# Search over strain along [11-20] under uniaxial stress for a target Fermi velocity in CoPd (WC type)

At which strain along [11-20] under uniaxial stress does CoPd (WC type) attain a Fermi velocity of 3.421 ×10⁵ m/s, within 0.005 ×10⁵ m/s? The question was addressed by a series of PBEsol calculations in Quantum ESPRESSO 7.5. Calculations are available only at -2.4, -1.2, 0, +1.2 and +2.4 %.

The first run, at +1.2 %, gave 3.389 ×10⁵ m/s. The value falls short of the target, and with a single point the direction of change is unknown. A second calculation at 0 % gave 3.421 ×10⁵ m/s. This lies within the tolerance, and the search was completed.